### Adjusting strain along [0001] under uniaxial stress to reach a target maximum zone-centre phonon frequency without LO shift in Ga3AlAs4 (P3m1)

This section finds the strain along [0001] under uniaxial stress at which the maximum zone-centre phonon frequency without LO shift of Ga3AlAs4 (P3m1) comes to 360.4 cm⁻¹, within 0.7 cm⁻¹, using calculations with PBEsol in GPAW. Calculations are available only at -1.5, -0.75, 0, +0.75 and +1.5 %.

Starting at 0 %, the result is 364.0 cm⁻¹.
As the value exceeds the target and the direction is not yet known, the next run is at -1.5 %. It gives 370.6 cm⁻¹.
Drawing a straight line through the last two results puts the target near +0.82 %. The run is made at +0.75 %, the nearest available setting, and gives 360.5 cm⁻¹.
The target is reached within the tolerance, and the search finishes here.